### Searching crystals of space group F222 for a target volume per atom

Which of 12 crystals of space group F222 has a volume per atom of 13.54 Å³, within 0.20 Å³? The volume per atom is calculated with MACE-MPA-0 in MACE 0.3.16 for one candidate at a time. The mean atomic mass of each candidate is already known and is listed below.

| candidate | mean atomic mass (u) |
|---|---|
| TiVSi2Ge2 | 50.0 |
| TiMoSi4 | 42.7 |
| MgGaIn2 | 80.9 |
| TiTaSi4 | 56.9 |
| VSiGe | 50.6 |
| NbAl4Mo | 49.5 |
| ZrSiGe | 64.0 |
| HfVAl2Sb2 | 87.8 |
| TiNbSi2Ge2 | 57.0 |
| Na4SeSO8 | 23.6 |
| TiTaSi2Ge2 | 71.7 |
| TiTaGe4 | 86.6 |

Among crystals of space group F222, a higher mean atomic mass has mostly gone together with a larger volume per atom in earlier results, and the choice of candidates follows this trend.

For TiTaSi2Ge2, the first candidate, the calculated volume per atom is 15.23 Å³.

The value exceeds the target, so the search moves to a lower mean atomic mass, taking TiNbSi2Ge2 (57.0 u). Its result is 15.30 Å³.

Against the rule of thumb, TiNbSi2Ge2 moved the value away from the target. The mean atomic mass alone does not decide the result, and the search continues. To bring the value down, a crystal with a lower mean atomic mass is needed. TiMoSi4, with 42.7 u, gives 13.73 Å³.

With this result the search is complete after three runs, and this crystal is the one sought.